### Which of the crystals that contain arsenic has the wanted band gap

A band gap of 1.554 eV, within 0.070 eV, is wanted from one of 11 crystals that contain arsenic. Calculations with evGW@r2SCAN in VASP 6.6.1 test the candidates one after another. The geometries come from an earlier relaxation with r2SCAN.

We already have the mean atomic mass for all candidates. The table lists it.

| candidate | structure | mean atomic mass (u) |
|---|---|---|
| Ag3AsS4 | I-42m | 65.85 |
| Ga3InAs4 | P-43m | 77.96 |
| Li9Sb2As | Immm | 31.74 |
| Li3As | Fm-3m | 23.94 |
| In6SbAsP4 | C222 | 84.12 |
| GaIn4As2P3 | Imm2 | 77.18 |
| ZnAlAsSe | R3m | 61.56 |
| Ga6SbAsP4 | C222 | 61.58 |
| Al6SbAsP4 | C222 | 40.21 |
| AlAs | zinc blende | 50.95 |
| Na3AsS4 | I-42m | 34.02 |

A guide for crystals that contain arsenic: when the mean atomic mass is higher, the band gap is mostly smaller. Earlier results show this.

Starting with Li3As, we obtain 2.078 eV.

The result exceeds the target, so a higher mean atomic mass is needed. Li9Sb2As has 31.74 u and gives 1.583 eV.

This crystal fits. No further candidate is needed.